## Screening of crystals of space group R3m for a given formation energy

We ask which of 13 crystals of space group R3m has a formation energy of -0.748 eV/atom, within 0.060 eV/atom. We compute the formation energy for one candidate at a time with MACE-MPA-0+D3(BJ) in MACE 0.3.16. Known values of the volume per atom, from earlier calculations, are listed for each candidate in the table.

| candidate | volume per atom (Å³) |
|---|---|
| Zn4Se3S | 22.0 |
| Sb2TeSe2 | 27.9 |
| SiC | 10.3 |
| In3TlCdAs4Se | 29.1 |
| Ti2Pt2SiGe | 17.0 |
| Zn2Be3Cd2S7 | 18.4 |
| Bi4Te3O3 | 24.1 |
| HfSi3O8 | 19.9 |
| Zn3AlInO6 | 12.1 |
| AlGa3SbAs3 | 24.2 |
| AgBiAsI | 27.8 |
| RbNaCl2O8 | 17.1 |
| As2Te2S | 24.4 |

Among crystals of space group R3m, those with a larger volume per atom mostly have a higher formation energy, according to earlier results. The search uses this trend. AlGa3SbAs3 is calculated first. The result is -0.266 eV/atom. The value lies above the target, so we move to a smaller volume per atom. HfSi3O8 has 19.9 Å³ and gives -3.005 eV/atom. Fitting a straight line to the last two results gives a volume per atom of about 23.4 Å³. Of the candidates left, Bi4Te3O3 lies closest with 24.1 Å³. The calculation returns -0.638 eV/atom. Since the value is above the target, we try Zn4Se3S, with a smaller volume per atom of 22.0 Å³. This gives -0.725 eV/atom. It matches -0.748 eV/atom within the tolerance. The search ends after four runs.